At which pressure does the mean nearest-neighbour distance of CaSn2PbO6 (P4/mmm) come to 2.186 Å, within 0.004 Å? This is determined here by calculations with PET-OMat-S, carried out in UPET. Only the settings 0, 5, 10, 15 and 20 GPa were available for the runs.

The search begins at 0 GPa, with a result of 2.209 Å. At this point the result is too high. It is known that pressure usually brings the atoms closer together. This points the search toward 10 GPa, where the value is 2.165 Å.

A straight line through the last two runs reaches the target at about 5.2 GPa. The nearest available setting is 5 GPa, which gives 2.186 Å. That value is close enough to the target of 2.186 Å, and no further runs are needed.